Finding the biaxial strain in the (0001) plane that gives ZrCuPb (P6_3/mmc) a chosen density

For ZrCuPb (P6_3/mmc), which biaxial strain in the (0001) plane gives a density of 9.877 g/cm³, within 0.020 g/cm³? We answer this with calculations in GPAW 26.7.0, using PBE. Calculations can be run only at the following settings: -1.2, 0, +1.2 and +2.4 %.

The first run, at 0 %, gives 10.126 g/cm³. The value so far is too high. Since stretching a crystal usually lowers its density, the next setting to try is +2.4 %, which gives 9.864 g/cm³.

This is within the tolerance of the target, and the search is complete. Between the runs, the value should equal 9.877 g/cm³ exactly at about +2.28 %, by interpolation.